**Search over pressure for a chosen minimum direct gap of AlGa3O6 (Cm)**

At which pressure does the minimum direct gap of AlGa3O6 (Cm) come to 2.777 eV, within 0.020 eV? Calculations with PBE+D3 in GPAW answer this. These calculations start from structures that had already been relaxed with PBE. No values are stored for settings other than 0, 2, 4 and 8 GPa.

At 0 GPa, the starting run gives 2.581 eV.
With the first run at an extreme setting and a result below the target, there is no room to go further out. The search continues with 4 GPa and obtains 2.791 eV.
Since this lies within the tolerance of the target, no further runs are needed.
The value of 2.777 eV itself would fall at about 3.73 GPa, by interpolation between the runs.